Using VASP with PBE, we search for the pressure at which Ga2In2SbAs2P (C2) reaches a lattice parameter a of 12.9054 Å, within 0.0200 Å. Calculations are available only at the following settings: 0, 2, 4 and 6 GPa.

We start at 0 GPa and obtain 13.3218 Å. The value so far is too high. Since pressure usually shortens the lattice parameters, the next setting should lie on the side this indicates, so we try 2 GPa. It gives 13.1573 Å.

Taking the last two runs and joining them with a straight line, we expect the target at roughly 5.1 GPa. The closest available setting, 6 GPa, gives 12.8991 Å. With this, the target of 12.9054 Å is met within the tolerance, and the search is complete.